Selecting a crystal by net spin moment per atom from among crystals that contain iron

Which of the 11 crystals that contain iron has a net spin moment per atom of 0.4 μB, to within 0.1 μB? The net spin moment per atom is calculated for one candidate at a time with r2SCAN+rVV10 in VASP. Before these calculations, all structures had been relaxed with PBEsol.

Earlier calculations give the following values of density of states near the Fermi level for the candidates.

| candidate | structure | DOS within 0.2 eV of the Fermi level (states/eV per atom) |
|---|---|---|
| Sc3FeC4 | Immm | 0.34 |
| MnFe2Ni5Pt2 | P4mm | 0.95 |
| Fe2Pt | R32 | 0.82 |
| MnFeTe2 | P-3m1 | 0.32 |
| CsFeSb | P4/nmm | 0.62 |
| MnFeCo2Ni4 | P-4m2 | 0.66 |
| Ba2FeWO6 | Fm-3m | 0.21 |
| AlFePtRh | Pmmm | 0.61 |
| Fe3S4 | C2/m | 0.45 |
| MnFeNi3Pt3 | P-4m2 | 0.46 |
| BiFeO3 | R3m | 0.34 |

Among crystals that contain iron, a higher density of states near the Fermi level has mostly gone with a larger net spin moment per atom in earlier results. The search uses this to decide which candidate to try.

1. The search starts with MnFeNi3Pt3. Its net spin moment per atom comes out at 1.3 μB.
2. Since the value is too high, Ba2FeWO6 is tried next because of its lower density of states near the Fermi level of 0.21 states/eV per atom. Its result is 0.4 μB.

With this result inside the tolerance, the crystal sought has been found.